A search among crystals with the cubic perovskite structure for a given Young's modulus

To find a crystal among 13 crystals with the cubic perovskite structure whose Young's modulus equals 128.79 GPa within 10.00 GPa, we calculated the Young's modulus candidate by candidate using LDA in GPAW. For each candidate, the formation energy obtained in earlier calculations is given in the table below.

\begin{tabular}{lr}
\hline
candidate & formation energy (eV/atom) \\
\hline
SrHfO3 & -3.68 \\
RbPbI3 & -1.21 \\
RbNiF3 & -2.31 \\
TaClF3 & -2.42 \\
YAlRh3 & -0.26 \\
BaTiO3 & -3.48 \\
SrGeO3 & -2.61 \\
HfSnO3 & -2.68 \\
BaSnO3 & -2.58 \\
BaZrO3 & -3.68 \\
CsPbBr3 & -1.51 \\
CsPbI3 & -1.29 \\
SrTiO3 & -3.54 \\
\hline
\end{tabular}

The choice of candidates was guided by earlier results for crystals with the cubic perovskite structure, in which a higher formation energy mostly goes together with a lower Young's modulus. We began with YAlRh3, for which the calculation yields 109.48 GPa. The value falls short of the target, and we therefore selected RbPbI3, whose formation energy of -1.21 eV/atom is lower. Its calculation gives 20.35 GPa. The result for RbPbI3 did not follow the expected trend and moved away from the target, a reminder that the formation energy is not all that matters. The search went on from there. As the value lies below the target, the search continued with RbNiF3, which has a lower formation energy of -2.31 eV/atom and gives 133.57 GPa. The crystal thus meets the target of 128.79 GPa within the tolerance and is the one the search was aimed at.